Question: at which strain along [010] under uniaxial stress does the maximum atomic spin moment of Al3CoIr2 (C2/m) reach 0.762 μB, within 0.010 μB? Answered with r2SCAN calculations in VASP 6.6.1. The calculations used structures previously relaxed with PBEsol. Calculations can be done at -2.4, -1.2, 0, +1.2 and +2.4 % only.

First run at 0 %: 0.853 μB.

Above target. To find the direction, a second run at +1.2 %: 0.897 μB.

Drawing a straight line through the last two results gives about -2.5 %. -2.4 % is the nearest setting and yields 0.693 μB.

From a linear estimate, the target lies at about -1.2 %. Running the nearest setting, -1.2 %: 0.756 μB.

That lies close enough to the target of 0.762 μB, and the search stops here after four runs.

The runs described so far, in the order they were made:

```
strain (%),max. spin moment of an atom (μB)
0,0.853
1.2,0.897
-2.4,0.693
-1.2,0.756
```